The aim is to identify one of 10 films that contain silicon with an ionisation energy of 8.300 eV, accurate to 0.100 eV, and PBEsol calculations in GPAW 26.7.0 are carried out candidate by candidate. Before these calculations, all structures were relaxed using r2SCAN.

Earlier calculations provide the band gap for every candidate, as summarised below.

```
candidate          crystal structure              film  band gap (eV)
SiGe(100)                       Ama2   9.8 Å, H-capped            0.9
MgSiO3(001)                     C2/c             9.8 Å            3.0
Rb2SiF6(110)                   Fm-3m            12.2 Å            6.7
SiC(10-10)                    P6_3mc   8.0 Å, H-capped            2.7
SiO2(100)                     rutile            12.6 Å            4.7
Si3Sn(010)                      Fmm2   9.6 Å, H-capped            0.7
TiSiO4(010)                     Cmmm             9.4 Å            0.5
SnSiO4(110)                   C222_1            15.3 Å            2.6
Si3Ge2SnC2(11-20)               P3m1             7.2 Å            0.3
Si5Sn(010)                      Imm2  17.8 Å, H-capped            0.5
```

For films that contain silicon, earlier results show that the band gap and the ionisation energy mostly rise together, with a larger band gap usually coinciding with a higher ionisation energy, and the search made use of this.

Calculated first, Si5Sn(010) has an ionisation energy of 4.137 eV.

The value lies below the target, which points to a candidate whose band gap is larger. For SiO2(100), with 4.7 eV, the result is 8.361 eV.

The crystal thus satisfies the requirement, and the search concluded after two runs.